Which of 12 films that contain caesium has an electron affinity of 3.796 eV, within 0.200 eV? You calculate the electron affinity for one candidate at a time with r2SCAN in GPAW. The table below lists the band gap of each candidate, taken from earlier calculations.

```
candidate	crystal structure	film	band gap (eV)
CsClO4(001)	F-43m	16.2 Å	6.31
CsLuS2(11-20)	R-3m	4.0 Å	3.38
Cs2ZrI6(111)	Fm-3m	20.0 Å	2.17
Cs2PtF6(110)	Fm-3m	12.7 Å	2.98
CsAsF6(11-20)	R-3	11.1 Å	6.51
CsK2I3(001)	–	12 Å, K at the surface	4.19
Cs2PdI6(100)	I4/mmm	4.4 Å	1.12
Cs2SiF6(110)	Fm-3m	9.4 Å	7.41
Cs2TeI6(111)	Fm-3m	20.1 Å	1.70
CsAgCl2(001)	Cmcm	11.1 Å	3.28
CsCrCl3(100)	C2/m	6.2 Å	0.90
Cs2SnI6(111)	Fm-3m	20.0 Å	0.61
```

The choice follows a trend from earlier results for films that contain caesium. Where the band gap is larger, the electron affinity is mostly smaller.

CsClO4(001) comes first, with an electron affinity of 1.087 eV.

Too low, so you choose Cs2ZrI6(111), whose band gap is smaller at 2.17 eV. The calculation gives 3.697 eV.

The value is close enough to 3.796 eV, so this crystal is the answer.